Exercise: which of 9 point defects in crystals that contain germanium has a substitution energy of -0.45 eV, within 0.05 eV? The substitution energy is calculated with PBE+D3(BJ) in CP2K, one candidate at a time. From earlier calculations, the candidates have the following values of distance to the site's neighbours.

| candidate | crystal structure | defect | mean distance to neighbours (Å) |
|---|---|---|---|
| Ge | diamond | As-doped, cell of 32 atoms | 2.5254 |
| Ge3N4 | I-43d | O-doped, cell of 28 atoms | 1.9526 |
| SiGe | P3m1 | Sn-doped, cell of 36 atoms | 2.5540 |
| Ge5Sn3 | P3m1 | In-doped, cell of 32 atoms | 2.6235 |
| Ge3Sn | P3m1 | Bi-doped, cell of 36 atoms | 2.8353 |
| Ge3C | P3m1 | Si-doped, cell of 32 atoms | 2.3301 |
| SnGeSiC | R3m | Sb-doped, cell of 28 atoms | 2.3336 |
| Si3Ge2C | I-4m2 | P-doped, cell of 30 atoms | 2.4227 |
| SiGeSn | P3m1 | In-doped, cell of 24 atoms | 2.7084 |

Earlier results for point defects in crystals that contain germanium show that a larger distance to the site's neighbours mostly goes with a higher substitution energy. This guides the choice.

Calculating As-doped Ge first yields a substitution energy of 0.61 eV.

This is too high, so a crystal with a smaller distance to the site's neighbours comes next: Si-doped Ge3C, with a distance to the site's neighbours of 2.3301 Å. It gives -0.14 eV.

Since the value is too high, O-doped Ge3N4 follows, its distance to the site's neighbours being smaller at 1.9526 Å. It yields -0.47 eV.

This is the one looked for. It agrees with -0.45 eV within the tolerance.